Which thickness of a hydrogen-capped film with (111) faces gives Si (diamond) a band gap of 0.92 eV? A result within 0.03 eV counts as a hit. Runs are made with PBE in Quantum ESPRESSO. The calculations can be done only at 6.3, 9.4, 12.6 and 15.7 Å.

We begin with 9.4 Å. This gives 1.14 eV. The result is above the target. We do not yet know the direction. A second run at 15.7 Å gives 0.92 eV. This value is close enough to the target. No further runs are needed.